### Searching crystals that contain lanthanum for a given effective hole mass

Let's find a crystal among 12 crystals that contain lanthanum whose effective hole mass is 2.166 mₑ, within 0.040 mₑ. We run Quantum ESPRESSO 7.5 with PBEsol on one candidate at a time. Here is the band gap for each candidate, known from earlier calculations:

```json
[
  {"candidate": "KLaS2", "structure": "R-3m", "band gap (eV)": 2.522},
  {"candidate": "La2CuAgSe4", "structure": "Pma2", "band gap (eV)": 0.941},
  {"candidate": "LaCuSeO", "structure": "P4/nmm", "band gap (eV)": 1.442},
  {"candidate": "LaYAl2O6", "structure": "P4/mmm", "band gap (eV)": 3.089},
  {"candidate": "KLaSe2", "structure": "R-3m", "band gap (eV)": 2.151},
  {"candidate": "LaYBr3Cl3", "structure": "P-6", "band gap (eV)": 3.421},
  {"candidate": "KLaTe2", "structure": "R-3m", "band gap (eV)": 1.482},
  {"candidate": "LaOF", "structure": "R-3m", "band gap (eV)": 4.260},
  {"candidate": "LaScO3", "structure": "R-3c", "band gap (eV)": 4.053},
  {"candidate": "LaScO3", "structure": "P2/m", "band gap (eV)": 2.776},
  {"candidate": "LaInO3", "structure": "Pnma", "band gap (eV)": 2.881},
  {"candidate": "LaScAl2O6", "structure": "R32", "band gap (eV)": 3.800}
]
```

To choose the next candidate, we lean on earlier results for crystals that contain lanthanum, which show that those with a larger band gap mostly have a larger effective hole mass. Our first choice is KLaTe2, and we get 0.456 mₑ. With the value below the target, LaOF is tried next for its larger band gap of 4.260 eV. The result is 2.158 mₑ. That settles it: this is the crystal we were looking for, found after two runs.